The aim is to find, among 10 films with (010) faces, a crystal whose ionisation energy is 5.236 eV within 0.060 eV. We use LDA in GPAW and calculate one candidate at a time.

From earlier calculations, the candidates have the following band gaps.

```
candidate,crystal structure,film,band gap (eV)
SiGeN2O(010),Cc,5.6 Å,2.0
BiSeI(010),Pnma,4.2 Å,1.7
Al2In2As3P(010),Cm,8.2 Å,1.2
K2PtS2(010),Immm,10.3 Å,0.1
Zn3SeS2(010),Cc,11.4 Å,2.1
GeSe2(010),Fdd2,21.3 Å,1.4
Al3Sb2As(010),Imm2,12.7 Å,0.6
AlIn2As2P(010),Cm,6.2 Å,0.4
Sc2GeTe3Se(010),Imm2,8.6 Å,0.2
Ta2O5(010),Cmmm,12.9 Å,0.9
```

The choice is guided by a trend seen in earlier results for films with (010) faces: a larger band gap mostly means a higher ionisation energy.

The search begins with SiGeN2O(010). Its calculated ionisation energy is 6.605 eV.

This is too high, so we go to a crystal with a smaller band gap: AlIn2As2P(010), whose band gap is 0.4 eV. It gives 5.379 eV.

A linear estimate from the last two results places the target near a band gap of 0.2 eV. The closest remaining candidate is Sc2GeTe3Se(010), with 0.2 eV. It gives 4.616 eV.

We did not find the crystal we were looking for. The results and the guiding rule narrow the band gap down to the range from 0.2 eV to 0.4 eV, yet no untried candidate on our list sits inside it. Of everything computed, AlIn2As2P(010)'s value of 5.379 eV came closest.